**Screening of crystals that contain germanium for a target volume per atom**

Among 12 crystals that contain germanium, which one reaches a volume per atom of 14.6 Å³ within 0.6 Å³? PET-OMat-S calculations in UPET 0.3.1 test one candidate at a time.

The mean atomic mass of each candidate is already known:

<table>
<tr><th>candidate</th><th>mean atomic mass (u)</th></tr>
<tr><td>Cr4GeS8 (F-43m)</td><td>41</td></tr>
<tr><td>V2GeSn (Pmmm)</td><td>73</td></tr>
<tr><td>GeS2 (P6_222)</td><td>46</td></tr>
<tr><td>TiWSi2Ge2 (F222)</td><td>72</td></tr>
<tr><td>Ti2Ni2SiGe (P2_1/m)</td><td>52</td></tr>
<tr><td>Si3Ge5Pb2 (Cm)</td><td>86</td></tr>
<tr><td>HfZnCdGeO6 (R3)</td><td>52</td></tr>
<tr><td>GdYGe2 (Amm2)</td><td>98</td></tr>
<tr><td>Ca2Mg2ScHfGe4 (Amm2)</td><td>64</td></tr>
<tr><td>Mg3CdSi2Ge2N8 (P1)</td><td>31</td></tr>
<tr><td>HfTiGe2 (P4/mmm)</td><td>93</td></tr>
<tr><td>Si6GeC5 (Pm)</td><td>25</td></tr>
</table>

For crystals that contain germanium, earlier results link a higher mean atomic mass to a larger volume per atom in most cases. The choice of the next candidate follows this trend.

The calculation for GdYGe2 comes first and yields 23.5 Å³. Since the value lies above the target, TiWSi2Ge2 is chosen next for its lower mean atomic mass of 72 u. It yields 14.7 Å³. The result lies within the tolerance, so this crystal is the one sought. The search took two runs.